Screening of films with (11-20) faces for electron affinity

Among 12 films with (11-20) faces, a crystal with an electron affinity of 4.47 eV within 0.05 eV is sought. The electron affinity is obtained for one candidate after another from PBE calculations in GPAW 26.7.0. The crystal structures used here had previously been relaxed with PBEsol.

For each candidate, the band gap is already known from previous calculations and is listed below.

| candidate | crystal structure | film | band gap (eV) |
|---|---|---|---|
| Ga2PN(11-20) | P3m1 | 5.3 Å | 1.085 |
| Si2GeC(11-20) | P3m1 | 3.4 Å | 0.000 |
| Cd2AsCl(11-20) | P3m1 | 8.8 Å | 0.727 |
| SnPbSeS(11-20) | R3m | 8.4 Å | 0.932 |
| AlGaO3(11-20) | R3c | 4.9 Å | 2.008 |
| ZnHgSeS(11-20) | P3m1 | 4.0 Å | 2.305 |
| CaPbS2(11-20) | R-3m | 4.1 Å | 2.676 |
| InAlN2(11-20) | P3m1 | 9.9 Å | 1.063 |
| SnPbSe2(11-20) | R-3m | 8.5 Å | 0.813 |
| AlGaAsN(11-20) | R3m | 5.3 Å | 0.519 |
| InN(11-20) | wurtzite | 8.8 Å | 0.455 |
| GaInP2(11-20) | R3m | 8.0 Å | 1.345 |

Previous results for films with (11-20) faces suggest that a larger band gap is mostly accompanied by a smaller electron affinity. The next candidate is chosen on this basis.

A first calculation, for InAlN2(11-20), gives 4.21 eV. To raise the result, the next crystal has a smaller band gap: Cd2AsCl(11-20), at 0.727 eV. Its calculation gives 4.41 eV. Using a linear estimate from the last two results, the target corresponds to a band gap of about 0.626 eV. AlGaAsN(11-20) is closest with 0.519 eV, and its calculation yields 4.20 eV. The result for AlGaAsN(11-20) moved away from the target, contrary to the rule of thumb. This indicates that the band gap is not the sole factor. The search continues. Since the result falls short of the target, the next candidate should have a smaller band gap. This is Si2GeC(11-20) (0.000 eV), which gives 4.45 eV. This crystal meets the target of 4.47 eV within the tolerance and is the one sought.